The task is to find, among 10 crystals that contain strontium, a crystal with a volume per atom of 13.31 Å³ within 0.60 Å³. We calculate one candidate after another with PBE, using CP2K 2026.2. The following table gives the mean atomic mass for each candidate, which is known before the search.

```
candidate   structure  mean atomic mass (u)
SrHfO2F2          R3m                  56.0
Sr3Hf2SnO9       Cmmm                  58.8
BaSrZr2O6        Pmma                  50.3
Ba3SrZr2O8       Amm2                  57.9
Sr2TiIrO6      P4/mcc                  51.1
SrZrTeO2       P4/mmm                  67.7
SrZnSn2O6      P4/mmm                  48.6
Sr2CrAuO4      P4/mmm                  61.0
BaSr3Pb4           Cm                 153.6
SrHfBi2Sb4     P4/mmm                 146.4
```

To choose the next candidate, I rely on earlier results for crystals that contain strontium: those with a higher mean atomic mass mostly have a larger volume per atom.

For the first candidate, Ba3SrZr2O8, we obtain 17.20 Å³.

This is above the target, so we pick a crystal with a lower mean atomic mass next: SrZnSn2O6, with a mean atomic mass of 48.6 u. It gives 13.71 Å³.

The search stops here, after two runs, because this crystal meets the target closely enough.